# Searching crystals that contain yttrium for a target mean nearest-neighbour distance

Which of 9 crystals that contain yttrium has a mean nearest-neighbour distance of 2.888 Å, within 0.030 Å? To find out, we calculate the mean nearest-neighbour distance with LDA in SIESTA for one candidate after another.

The table below gives the mean atomic mass of every candidate, which is known beforehand.

| candidate | mean atomic mass (u) |
|---|---|
| YScO3 (R-3) | 36.4 |
| Y2ScAlO6 (R3) | 34.6 |
| YRh (CsCl type) | 95.9 |
| Y3ScCu4 (Im-3m) | 70.7 |
| YSc3Cu4 (Im-3m) | 59.7 |
| YF3 (Immm) | 36.5 |
| YScN2 (C2) | 40.5 |
| Ba2YTaF12 (C222) | 48.3 |
| YAl3 (P6_3/mmc) | 42.5 |

The choice is guided by what earlier results show for crystals that contain yttrium: where the mean atomic mass is higher, the mean nearest-neighbour distance is mostly larger as well.

1. The first candidate is YAl3, whose mean nearest-neighbour distance comes out at 2.804 Å.
2. Since the value falls short of the target, Ba2YTaF12 was taken next because of its higher mean atomic mass of 48.3 u. The result is 2.115 Å.
3. With Ba2YTaF12 the value moved the wrong way, despite its mean atomic mass. Other factors matter too, and the search goes on. Since the value falls short of the target, YRh was taken next because of its higher mean atomic mass of 95.9 u. The result is 2.907 Å.

That matches the target of 2.888 Å, so this crystal is the one sought.